Question: what share of Cl replaced by Br gives CdCl2 (R-3m) a density of 5.0 g/cm³, within 0.1 g/cm³? Runs at several settings with PBE+D3(BJ) in the unnamed code answer it. The available settings are 0, 33.3, 50, 83.3 and 100 %. Runs at other values are not possible.

A first calculation at 33.3 % gives 4.4 g/cm³.

Too low. One run alone does not tell which way to move, so a second run follows at 0 %, giving 4.0 g/cm³.

From the last two results, a straight line meets the target at roughly 83 %. The run at 83.3 %, the closest available, gives 5.0 g/cm³.

Since this lies within the tolerance, the setting is accepted and the search ends.